## Search among crystals that contain nickel for a specified value of the volume per atom

Calculations with MACE-MPA-0 in MACE are used to find, among 11 crystals that contain nickel, a crystal whose volume per atom equals 16.37 Å³ to within 0.20 Å³. Only one candidate is calculated at a time. For all candidates, the mean atomic mass is available beforehand. The values are listed below.

```
candidate	mean atomic mass (u)
CoNiRu2 (P3m1)	79.9
NiRu2SiGe2 (P3m1)	72.4
NiIr3Si4 (R3)	93.5
Co3Ni2Pd5 (Cmmm)	82.6
InNi2Bi (Immm)	110.3
TiNiCu6 (Pmm2)	61.0
CoNi2Pd (Cmmm)	70.7
Nb4NiSi (P4/mcc)	76.4
ZrHfNiP (P2_1/m)	89.8
FeNiGe2O6 (R-3)	35.6
GdNi (Cmcm)	108.0
```

Candidates were chosen with reference to earlier results for crystals that contain nickel, which show that a higher mean atomic mass mostly goes with a larger volume per atom. The calculation for GdNi, chosen as the first candidate, gives 20.72 Å³. With the result above the target, Nb4NiSi is selected next for its lower mean atomic mass of 76.4 u. This yields 16.31 Å³. This crystal is thus the one sought, and no further candidates were calculated. In total, two runs were made.